## Which value of the share of S replaced by Se gives MoTeS (single layer) the wanted band gap

The aim was a band gap of 1.383 eV for MoTeS (single layer), within 0.010 eV, by varying the share of S replaced by Se. Calculations used LDA in GPAW. All structures were first relaxed with PBEsol. Only 0, 25, 50, 75 and 100 % are available as settings for the runs.

A first calculation at 50 % yields 1.249 eV. The value falls short of the target. A second run at 0 % gives 1.138 eV. Since the result moved away from the target, we tried 75 % instead. It gives 1.356 eV. The target was not yet reached, so we went on to 100 %. It gives 1.380 eV. The search stops here, since the result matches 1.383 eV within the tolerance.